## Screening crystals of space group Cmce for a target volume per atom

r2SCAN calculations in VASP, one candidate at a time, seek a volume per atom of 34.3 Å³ (within 0.9 Å³) among 10 crystals of space group Cmce. Already known for all candidates is the mean atomic mass:

\begin{tabular}{lr}
\hline
candidate & mean atomic mass (u) \\
\hline
Pb & 207 \\
Cr & 52 \\
Ru & 101 \\
Sr & 88 \\
In & 115 \\
H & 1 \\
Cl & 35 \\
Tl & 204 \\
Zn & 65 \\
Se2C & 57 \\
\hline
\end{tabular}

For crystals of space group Cmce, earlier results link a higher mean atomic mass mostly to a larger volume per atom. The search uses this to choose candidates.

The search starts with Cr, whose volume per atom comes out as 11.8 Å³.

Too low, hence a higher mean atomic mass. Tl, at 204 u, gives 33.7 Å³.

This crystal meets the target 34.3 Å³ within the tolerance and ends the search after two runs.